# Picking out a crystal with the right net spin moment per atom from crystals of space group Imm2

Which of these 9 crystals of space group Imm2 has a net spin moment per atom of 1.7 μB, to within 0.1 μB? To find out, we calculate the net spin moment per atom for one candidate at a time, using PBEsol in VASP 6.6.1.

Before we begin, it helps to look at the mean nearest-neighbour distance of each candidate. The values come from earlier calculations and are shown below.

| candidate | mean nearest-neighbour distance (Å) |
|---|---|
| Nb2CrCN2 | 2.1043 |
| HfTi2TaO8 | 1.9841 |
| RbDyPdO3 | 2.1277 |
| Mn3Te2Se | 2.5756 |
| HfTi2NbO8 | 1.9792 |
| Mn2PbTe2Se | 2.6761 |
| TiFePbBiO6 | 1.9749 |
| HfTi2VO8 | 1.9384 |
| CoCu3Ag | 2.4931 |

Earlier results for crystals of space group Imm2 show that those with a larger mean nearest-neighbour distance mostly have a larger net spin moment per atom as well. We can use this to guide our choice among the candidates. Our first choice is CoCu3Ag, and the calculation gives 0.3 μB. Since the value is too low, a crystal with a larger mean nearest-neighbour distance is chosen next. This is Mn2PbTe2Se, with 2.6761 Å, and it gives 1.7 μB. We can stop here: this crystal meets the target of 1.7 μB.